The aim of this search is a mean nearest-neighbour distance of 1.7280 Å within 0.0200 Å among 9 crystals of space group I-42d. The mean nearest-neighbour distance of each candidate was calculated individually with MACE-MPA-0 in MACE. The table below gives the known mean atomic mass for every candidate.

| candidate | mean atomic mass (u) |
|---|---|
| MgSnN2 | 42.76 |
| Si2SnC | 46.72 |
| MgGeN2 | 31.24 |
| CO2 | 14.67 |
| GaAgTe2 | 108.20 |
| AuBS2 | 67.97 |
| MgSiN2 | 20.10 |
| LiCuH2 | 18.13 |
| Zn2GeO4 | 38.20 |

Earlier results for crystals of space group I-42d show that those with a higher mean atomic mass mostly have a larger mean nearest-neighbour distance. I used this to guide the choice of the next candidate.

Starting with MgGeN2, I obtain 1.9453 Å. Since the result exceeds the target, the next candidate has a lower mean atomic mass. I took CO2 (14.67 u) and obtained 1.4070 Å. A straight line through the last two results puts the target at a mean atomic mass of about 24.55 u. Of the remaining candidates, MgSiN2 comes nearest (20.10 u), and it gives 1.8499 Å. Because this is too high, I picked LiCuH2 next, with a lower mean atomic mass (18.13 u). The calculation yields 1.7384 Å. This crystal is therefore the one I was looking for.